Using MACE-MPA-0 in MACE, we calculate the volume per atom of 9 crystals of space group I-4m2 that contain sulfur one at a time until one comes to 19.67 Å³, within 0.40 Å³. The mean atomic mass is already known for every candidate and is listed below.

```
candidate   mean atomic mass (u)
ZrSO                          46
Ga2CuPS2                      50
Cd5TeSe2S2                    91
Cd3Te2S                      104
Zn3Se2S                       64
Sc2GeTe2S2                    69
Zn3Te2S                       81
SnAs2Te2S2                    84
Mg6ZnS7                       31
```

Earlier results for crystals of space group I-4m2 that contain sulfur show that those with a higher mean atomic mass mostly have a larger volume per atom. This guides the choice of the next candidate.

1. For the first candidate, Zn3Se2S, the calculation gives 22.53 Å³.
2. That is too high, so next we take a crystal with a lower mean atomic mass: Ga2CuPS2, whose mean atomic mass is 50 u. It gives 19.86 Å³.

Since the result lies within the tolerance, this is the crystal sought and no further candidates need checking.